Screening crystals of space group P3m1 that contain phosphorus for a given formation energy

The task is to pick out, from 11 crystals of space group P3m1 that contain phosphorus, a crystal whose formation energy is −0.688 eV/atom within 0.040 eV/atom. Candidates are run one after another with PET-OMAD-S in UPET.

Before starting, the mean atomic mass of each crystal is available, as follows.

<table>
<tr><th>candidate</th><th>mean atomic mass (u)</th></tr>
<tr><td>ScAlP2</td><td>33.5</td></tr>
<tr><td>InB2SbP2</td><td>53.4</td></tr>
<tr><td>GaB2SbP2</td><td>45.8</td></tr>
<tr><td>In6AsPN4</td><td>70.9</td></tr>
<tr><td>Al3PN2</td><td>23.3</td></tr>
<tr><td>Al2Ga4Sb3P3</td><td>65.9</td></tr>
<tr><td>Al3SbAsP</td><td>51.4</td></tr>
<tr><td>AlB2SbP2</td><td>38.7</td></tr>
<tr><td>AlGaAsP</td><td>50.7</td></tr>
<tr><td>Al3GaPN3</td><td>28.0</td></tr>
<tr><td>Tl2Pt4P3I3</td><td>138.6</td></tr>
</table>

For crystals of space group P3m1 that contain phosphorus, a higher mean atomic mass has mostly gone with a higher formation energy in earlier results. This guides the choice here. Began with Al2Ga4Sb3P3 and got −0.186 eV/atom. Going to a lower mean atomic mass because the value is too high: Al3PN2, mean atomic mass 23.3 u, result −0.896 eV/atom. A straight line through the last two results puts the target at a mean atomic mass of about 35.8 u. Nearest of those left is ScAlP2, at 33.5 u, and it gives −0.697 eV/atom. Match found: this is the crystal that was looked for. Search closed.